# Finding the thickness of a film with (110) faces that gives In2PN (Pmc2_1) a chosen minimum direct gap

The question here is at which thickness of a film with (110) faces the minimum direct gap of In2PN (Pmc2_1) reaches 0.67 eV, within 0.03 eV. We answer it with r2SCAN+D4 calculations in the unnamed plane-wave code. The structures used here come from an earlier relaxation with PBEsol. The available settings are limited to 6.6, 10, 13.3 and 16.6 Å.

We start at 10 Å and get 0.97 eV. Too high so far. To see which way the value moves, we make a second run at 13.3 Å, which gives 0.81 eV.

That moved toward the target without reaching it. The next run is further on, at 16.6 Å, and gives 0.68 eV. The result is close enough to the target, so we are done after three runs.